Which strain along the line at right angles to a shortest lattice vector under uniaxial stress brings the band gap of ScSb3Te4Se2 (single layer) to 0.782 eV? We accept results within 0.005 eV. Each run is done with CP2K at the PBE level. Runs can be done at 0, +1.2, +2.4 and +4.8 % and nowhere else. Any answer has to come from one of these settings.

At 0 %, the first calculation gives 0.831 eV. Run one sat at the edge of the available settings. The value it gave was too high. So the search can only move one way from here. Next up is +2.4 %, which gives 0.782 eV. This matches 0.782 eV within the tolerance. No further runs are needed.